### Finding the pressure that gives PrO2 (fluorite) a chosen lattice parameter a

We searched for the pressure that gave PrO2 (fluorite) a lattice parameter a of 5.3369 Å, within 0.0030 Å. The calculations used PBEsol in VASP. We could run the calculations at 0, 2, 4, 6 and 8 GPa and at no other settings.

A first run at 0 GPa came out at 5.3566 Å. The current value was too high. The next step followed from the fact that pressure usually shortens the lattice parameters. We chose 4 GPa. It gave 5.3201 Å. A linear estimate put the target at about 2.2 GPa. The next run used 2 GPa, the nearest setting. Result: 5.3380 Å. That met the tolerance. The search was over after three runs.